At what share of Pt replaced by Ag does AuPt3 (Cmmm) reach a lattice parameter b of 7.8486 Å, to within 0.0001 Å? I run EAM calculations in LAMMPS to answer that. I can run the calculations at 0, 4.17, 8.33 and 16.67 % and at no other settings.

The first result, at 16.67 %, is 7.8410 Å. A value below the target came from the very first run, which used an extreme setting. Only the settings on the opposite side are left, and 4.17 % is tried next, giving 7.8489 Å. The target lies between the results at 4.17 % and 16.67 %, so I try 8.33 %, which lies between them. It gives 7.8486 Å. This lies within the tolerance, so I stop the search.